The question here is at which biaxial strain in the (0001) plane the mean nearest-neighbour distance of SiO2 (P6_222) reaches 1.6185 Å, within 0.0008 Å. Calculations with PBEsol in VASP 6.6.1 are used to answer it. Calculations are available only at the following settings: -3, -1.5, 0, +1.5 and +3 %.

The first run, at 0 %, gives 1.6169 Å. The value so far is too low. Since stretching a crystal usually moves its atoms apart, the next setting to try is +3 %, which gives 1.6256 Å. The target lies between the results at 0 % and +3 %, so we try +1.5 %, which lies between them. It gives 1.6210 Å. The search ends without a match. The target of 1.6185 Å lies between the results for 0 % and +1.5 %, two neighbouring settings, yet neither is close enough. Of the two, 0 % comes nearest, with 1.6169 Å. Interpolating linearly between them places the target at roughly +0.6 %.